# Volume per atom of Cd4Te2SeS (Pm) as a function of pressure, and where it meets the target

The question here is at which pressure the volume per atom of Cd4Te2SeS (Pm) reaches 30.383 Å³, within 0.060 Å³. I answered it with PET-MAD-S 1.6 calculations in UPET. Keep in mind that we can run it at 0, 0.5, 1 and 2 GPa, and at no other setting.

The first run was at 0 GPa, with a result of 31.017 Å³. The value so far is too high. Since pressure lowers the volume per atom, the next setting belongs on the side that corrects this, so I tried 1 GPa, which gives 30.349 Å³. That meets the target within the tolerance, so there was no need to go further. In all, the search used two runs. Between the runs, an interpolation puts exactly 30.383 Å³ at about 0.949 GPa.